Calculations with CHGNet 0.3.0+D3(BJ) in the chgnet package are run on one candidate at a time to find which of 8 tellurium-doped crystals has a change in volume per atom of 2.276 %, within 0.070 %. The table sets out the distance to the site's neighbours of every candidate, as known from earlier calculations.

```
candidate,crystal structure,defect,mean distance to neighbours (Å)
In2AsP,P-4m2,"Te-doped, cell of 32 atoms",2.8911
Ga2SbAs,P-4m2,"Te-doped, cell of 32 atoms",2.7338
MoSeS,P-3m1,"Te-doped, cell of 36 atoms",2.6964
HfS3,P2_1/m,"Te-doped, cell of 32 atoms",2.9076
Al3AsP2,P3m1,"Te-doped, cell of 54 atoms",2.6922
TiCoSb,half-Heusler,"Te-doped, cell of 24 atoms",2.4480
ScCl3,R-3,"Te-doped, +1.5% biaxial strain in the (0001) plane, cell of 32 atoms",2.7498
ZrHfSeS3,P3m1,"Te-doped, cell of 24 atoms",2.8682
```

Among tellurium-doped crystals, a larger distance to the site's neighbours has mostly gone with a larger change in volume per atom in earlier results. The choice follows this.

First comes Te-doped TiCoSb. Its change in volume per atom is -0.289 %. The last result is too low, so a crystal with a larger distance to the site's neighbours comes next: Te-doped In2AsP, at 2.8911 Å. It gives 2.268 %. Close enough to 2.276 %, so this crystal is the one looked for.